### The biaxial strain in the (0001) plane required for a prescribed band gap in Li2ZrTeO6 (R3)

For Li2ZrTeO6 (R3), I determine with PBE calculations in the unnamed plane-wave code the biaxial strain in the (0001) plane at which the band gap comes to 2.80 eV within 0.01 eV. Calculations were feasible at -1.6, -0.8, 0, +0.8 and +1.6 % and at no other setting.

I begin at −1.6 %, where I find 2.92 eV.

My first result, obtained at one limit of the settings, exceeded the target. With only one direction left to explore, I ran 0 % next and obtained 2.84 eV.

From a linear estimate based on the last two runs, I expect the target near +0.80 %. I run the closest available setting, +0.8 %, and obtain 2.80 eV.

The run at +0.8 % gives 2.80 eV and thus meets the target. In total, I needed three runs.